## Crystals that contain tellurium: selection by maximum zone-centre phonon frequency without LO shift

Which of 12 crystals that contain tellurium has a maximum zone-centre phonon frequency without LO shift of 205 cm⁻¹ within 8 cm⁻¹? Candidates calculated in turn with PBE using VASP 6.6.1. Known values of mean nearest-neighbour distance from previous calculations, per candidate:

```json
[
  {"candidate": "SnPbTe2", "structure": "Pmm2", "mean nearest-neighbour distance (Å)": 3.148},
  {"candidate": "MgZn4Te4Se", "structure": "Imm2", "mean nearest-neighbour distance (Å)": 2.646},
  {"candidate": "BaMgTeSe", "structure": "R3m", "mean nearest-neighbour distance (Å)": 3.048},
  {"candidate": "Zn5TeC2", "structure": "P-62m", "mean nearest-neighbour distance (Å)": 2.115},
  {"candidate": "CuAg2TeS3Br", "structure": "Cm", "mean nearest-neighbour distance (Å)": 2.411},
  {"candidate": "Zn2Cd2Te3Se", "structure": "R3m", "mean nearest-neighbour distance (Å)": 2.654},
  {"candidate": "Cd3Hg2Te5", "structure": "R3m", "mean nearest-neighbour distance (Å)": 2.871},
  {"candidate": "NaYbTe2", "structure": "R-3m", "mean nearest-neighbour distance (Å)": 3.106},
  {"candidate": "PtTe2", "structure": "CdI2 type", "mean nearest-neighbour distance (Å)": 2.725},
  {"candidate": "MgHgTe2", "structure": "P3m1", "mean nearest-neighbour distance (Å)": 2.840},
  {"candidate": "Sn2Pb3Te3Se2", "structure": "I4mm", "mean nearest-neighbour distance (Å)": 3.033},
  {"candidate": "ZnSnTeSe", "structure": "P3m1", "mean nearest-neighbour distance (Å)": 2.674}
]
```

Earlier results for crystals that contain tellurium show that a larger mean nearest-neighbour distance mostly goes with a lower maximum zone-centre phonon frequency without LO shift. This guides the choice of candidates here. SnPbTe2 first. Result 76 cm⁻¹. This is too low, so the next candidate has a smaller mean nearest-neighbour distance: Cd3Hg2Te5, with 2.871 Å. It gives 144 cm⁻¹. A line through the last two points gives mean nearest-neighbour distance near 2.623 Å. MgZn4Te4Se, at 2.646 Å, is nearest. Result 291 cm⁻¹. Linear estimate: mean nearest-neighbour distance about 2.778 Å. Closest remaining candidate PtTe2 (2.725 Å): 162 cm⁻¹. Estimate by straight line: mean nearest-neighbour distance ≈ 2.699 Å. Next ZnSnTeSe (2.674 Å): 178 cm⁻¹. Below target, so smaller mean nearest-neighbour distance next: Zn2Cd2Te3Se, mean nearest-neighbour distance 2.654 Å, gives 204 cm⁻¹. Accepted as the crystal looked for. Total: six runs.